**Setting the Fermi velocity of VWC2 (Pmm2) by adjusting the biaxial strain in the (100) plane**

The task is to find the biaxial strain in the (100) plane at which VWC2 (Pmm2) has a Fermi velocity of 3.072 ×10⁵ m/s, to within 0.010 ×10⁵ m/s. The Fermi velocity is calculated with revPBE in GPAW. We are restricted to runs at -2.25, -1.5, -0.75 and 0 %.

The first run, at 0 %, gives 2.848 ×10⁵ m/s. Next comes −0.75 %, which gives 2.928 ×10⁵ m/s. It is chosen because the first run, made at the extreme setting, gave a value that was too low, so only settings on the opposite side are left to try. A linear estimate based on the last two runs gives about −2.10 %. Running at the nearest setting, −2.25 %, yields 3.078 ×10⁵ m/s. No more runs are needed, since this result is within the tolerance of the target.